At which biaxial strain in the (001) plane does the minimum direct gap of AlInCdO4 (Imma) reach 1.24 eV, within 0.02 eV? Calculations with PBE in VASP can answer this. Runs were possible at a fixed set of settings only. These were -2.4, -1.2, 0, +1.2 and +2.4 %.

The search begins at +1.2 %, with a result of 1.31 eV. The result is above the target. We need a second point to learn the direction. At +2.4 %, we get 1.24 eV. That meets the target of 1.24 eV, so the search is over.